Share of Sb replaced by As as a handle on the volume per atom of GaSb (zinc blende)

Here's the question: at which share of Sb replaced by As does the volume per atom of GaSb (zinc blende) reach 25.200 Å³, to within 0.300 Å³? We answer it with PBEsol calculations in GPAW 26.7.0. Before guessing, remember that the setting can only be 0, 25, 50, 75 and 100 %, because those are the runs we are able to do.

First we try 0 %, which gives 28.601 Å³. Look at where we started: an end of the range, and the value was already too high. Only one direction is left, so we go to 50 %, which gives 25.763 Å³. Since the step was in the right direction but too small, 75 % is next, and it gives 24.390 Å³. Between 50 % and 75 % the result crosses 25.200 Å³, but those are neighbouring settings and neither lands within the tolerance. We stop here. The best we have is 50 %, giving 25.763 Å³, and a linear estimate puts the crossing at about 60 %.